This search looks among 12 crystals of space group Cmmm for one whose transverse speed of sound is 4.837 km/s within 0.100 km/s, calculating candidates one by one with PBEsol in VASP 6.6.1.

For each candidate, the volume per atom has already been calculated, and these values are collected in the following table.

\begin{tabular}{lr}
\hline
candidate & volume per atom (Å³) \\
\hline
Mg3ZnO4 & 9.4 \\
Li6IBrCl4 & 18.7 \\
YSc2GaN4 & 11.6 \\
TaMo & 16.4 \\
VMo3 & 14.8 \\
BaSrAl8 & 22.4 \\
YSc2AlN4 & 11.3 \\
YSc2InN4 & 12.4 \\
Na2YTe2F & 27.8 \\
TaNbAl6 & 15.6 \\
MgAl3 & 17.5 \\
SrCaRu4P4 & 16.5 \\
\hline
\end{tabular}

Among crystals of space group Cmmm, a larger volume per atom has mostly gone with a lower transverse speed of sound in earlier results, which helped direct the search. The search starts with MgAl3, for which the transverse speed of sound is 3.726 km/s. Since the result lies below the target, we turn to a crystal with a smaller volume per atom, namely YSc2GaN4 (11.6 Å³), which yields 4.542 km/s. Following a linear estimate of about 9.5 Å³ for the volume per atom, we choose Mg3ZnO4, the closest remaining candidate at 9.4 Å³, and obtain 4.903 km/s. This crystal therefore meets the target of 4.837 km/s, which completes the search after three runs.